The formation energy of ZrTi3N4 (C2/m) as a function of share of Ti replaced by Hf

We look for the share of Ti replaced by Hf that brings the formation energy of ZrTi3N4 (C2/m) to -1.725 eV/atom, to within 0.004 eV/atom, calculating with MACE-MPA-0 in MACE 0.3.16. Calculations were possible only at 0, 33.3, 66.7 and 100 %.

The first run, at 100 %, gives -1.806 eV/atom. With the first run at an extreme setting and its value too low, every remaining setting lies on one side of it. Of these, we take 66.7 % next, and it gives -1.776 eV/atom. The straight line through the last two points meets the target at roughly 10 %. At 0 %, the closest available setting, the result is -1.725 eV/atom. With this result inside the tolerance, we can stop the search.

The table below lists all the runs described above, in the order in which they were made.

| share replaced (%) | formation energy (eV/atom) |
|---|---|
| 100 | -1.806 |
| 66.7 | -1.776 |
| 0 | -1.725 |